Among 10 crystals that contain tungsten, one with a Fermi velocity of 3.586 ×10⁵ m/s, within 0.100 ×10⁵ m/s, is sought. Calculations with PBE in GPAW 26.7.0 are run one candidate at a time. These calculations start from structures relaxed with a different method, PBEsol. The table below gives the mean atomic mass of each candidate, which is already known.

```
candidate  structure  mean atomic mass (u)
HfWSnC           R3m                123.26
TaWSi           P3m1                130.96
NbW2Mo          Cmm2                139.13
NbW3            Cmmm                161.11
CoCuW2        P4/mmm                122.54
NbWC            P3m1                 96.25
TaW             Cmmm                182.39
TiV2W        Heusler                 83.40
TiW2       CdI2 type                138.52
ZrWC2          P-6m2                 74.77
```

For crystals that contain tungsten, earlier results link the mean atomic mass and the Fermi velocity. A higher mean atomic mass mostly means a higher Fermi velocity. The choice of candidates follows this rule.

The first candidate is NbW3. Its Fermi velocity comes out at 7.464 ×10⁵ m/s. Since the value is too high, we move to a lower mean atomic mass. The candidate is TiV2W (83.40 u), which gives 3.746 ×10⁵ m/s. By a linear estimate, the target needs a mean atomic mass of about 80.06 u. Among the remaining crystals, ZrWC2 is closest at 74.77 u. Its result is 3.067 ×10⁵ m/s. The search ends without a match. From the results so far and the search rule, the wanted crystal should have a mean atomic mass between 74.77 u and 83.40 u. No untried candidate lies in that range. The closest result was that of TiV2W, at 3.746 ×10⁵ m/s.